**Notes on pressure and the target lattice parameter a of NaHf2BiO6 (P4/mmm)**

The lattice parameter a of NaHf2BiO6 (P4/mmm) should come to 4.015 Å (tolerance 0.007 Å). The pressure is varied, and each setting is calculated with r2SCAN in VASP. Runs can be done only at 0, 5, 10 and 20 GPa.

At 0 GPa the result is 4.057 Å. So far the value is too high. Known from physics: pressure usually shortens the lattice parameters. Next run uses 5 GPa and gives 4.019 Å. That is within the tolerance of the target, so the search stops here.